Here we search for the strain along [110] under uniaxial stress that gives ZrHf2NbO8 (P-4m2) a mean nearest-neighbour distance of 2.056 Å, within 0.001 Å, using PBE in VASP. Only the settings -1.5, -0.75, 0, +0.75 and +1.5 % are available for runs.

We start at 0 % and get 2.061 Å.

So far the result is too high. We know that stretching a crystal usually moves its atoms apart, so we move to −0.75 % and get 2.059 Å.

From the last two runs, a linear estimate puts the target at about −1.88 %. At −1.5 %, the nearest available setting, the result is 2.056 Å.

This is within the tolerance, so the search stops here.